Here 10 point defects in crystals that contain tungsten are checked one at a time for a change in volume per atom of -0.417 %, to within 0.060 %, using PBE+D3(BJ) in VASP 6.6.1. From earlier calculations, we already know the distance to the site's neighbours of every candidate. The table lists them.

```
candidate  crystal structure                      defect  mean distance to neighbours (Å)
W2SeS3                  P3m1                     16.7% P                           2.4128
W2TeSe3                 P3m1  Sb-doped, cell of 36 atoms                           2.7948
TaW2MoS8               P-6m2  As-doped, cell of 36 atoms                           2.6442
ReW2MoS8                Pmm2  Ta-doped, cell of 24 atoms                           2.4366
WMoTe2S2                P3m1                    16.7% In                           2.9295
VW2MoS8                 Pmm2  Nb-doped, cell of 24 atoms                           2.4281
V2W2TeS7                P3m1                     14.3% P                           2.4266
WMo3S8                 P-6m2                    11.1% Re                           2.3873
NbWSe3S                 P3m1  Ta-doped, cell of 24 atoms                           2.5737
WMo3Se5S3               P3m1                     16.7% N                           2.0675
```

Among point defects in crystals that contain tungsten, a larger distance to the site's neighbours has mostly gone with a larger change in volume per atom in earlier results. That guides the choice here.

1. The search opens with WMo3Se5S3 with 16.7% N, whose change in volume per atom is -2.322 %.
2. Since the result is too low, we turn to Ta-doped ReW2MoS8, which has a larger distance to the site's neighbours (2.4366 Å). It gives 0.861 %.
3. Drawing a straight line through the last two results, the target should lie near a distance to the site's neighbours of 2.2884 Å. The closest remaining candidate is WMo3S8 with 11.1% Re (2.3873 Å), which gave -0.402 %.

Found it after three runs. The search ends.